## CoNiPdPt (Pm): finding the biaxial strain in the (001) plane that gives the wanted strain normal to the plane

At what biaxial strain in the (001) plane does the strain normal to the plane of CoNiPdPt (Pm) reach 0.92 %, within 0.10 %? We answer this with PBEsol calculations in VASP. Only a fixed set of settings can be run: -1, -0.5, +0.5 and +1 %.

We start at -1 %. The result is 1.20 %. The last value was too high. Since a crystal that is stretched in a plane usually gets thinner across it, the right move is toward +0.5 %. The result there is -0.60 %.

Between -1 % and +0.5 % the value crosses the target. We run at -0.5 % in that range and get 0.60 %. So no setting hits the target. The target, 0.92 %, falls between the results for -1 % and -0.5 %, two neighbouring settings, but both miss by more than the tolerance. The best we have is -1 %, which gives 1.20 %. A straight line between the two results would reach the target near -0.77 %.